### Searching among crystals of space group P-3m1 for a wanted elastic constant C11

Our question: among 9 crystals of space group P-3m1, which one has an elastic constant C11 of 76.16 GPa, to within 10.00 GPa? Each candidate is calculated separately with SevenNet-l3i5 in SevenNet 0.13.0.

Here is the mean nearest-neighbour distance for each candidate, as found in earlier calculations.

```
candidate,mean nearest-neighbour distance (Å)
Ta2Co9W,2.53
NiPd,2.54
YScAl2O6,1.93
Pt2Si3,2.48
Ti2NbN3,2.14
Sc2GaInSe6,2.68
Al2GaInO6,1.93
CoAuAs2,2.46
Eu3Te2S,3.14
```

Earlier results tell us something helpful about crystals of space group P-3m1: those with a larger mean nearest-neighbour distance mostly have a lower elastic constant C11. We let this guide the search. To begin, we take Eu3Te2S, which gives 56.74 GPa. Since the value falls short, we look for a smaller mean nearest-neighbour distance. NiPd has 2.54 Å, and its result is 252.97 GPa. Too high. The next candidate should have a larger mean nearest-neighbour distance, so we take Sc2GaInSe6, at 2.68 Å, and get 60.42 GPa. The search is now finished, and it has not found the crystal we were after. From the rule behind the search and the values computed so far, the mean nearest-neighbour distance should fall between 2.54 Å and 2.68 Å. Checking the remaining candidates shows that none of them is in this range. The nearest result came from Sc2GaInSe6, at 60.42 GPa.